Which of 10 crystals of two elements has a volume per atom of 10.5 Å³, within 0.9 Å³? Candidates are calculated one by one with PBE in the unnamed code. The table lists the known mean atomic mass of each candidate.

```
candidate,mean atomic mass (u)
NbSi3 (Cu3Au type),44.29
Al2Rh (Cmmm),52.29
SrCr (CsCl type),69.81
CsTl (wurtzite),168.64
BeB (P6/mmm),9.91
WSi4 (P3m1),59.24
SrMn3 (Cu3Au type),63.11
SrNb (P6/mmm),90.26
ZnH (CsCl type),33.19
TeS2 (CdI2 type),63.91
```

Earlier results for crystals of two elements show that a higher mean atomic mass mostly comes with a larger volume per atom. This guides the choice of candidate.

Starting point SrMn3, result 19.6 Å³.

Result too high. Next candidate ZnH, mean atomic mass 33.19 u, lower than before. Result 9.9 Å³.

The result is close enough to 10.5 Å³, so this crystal is the one. Search finished.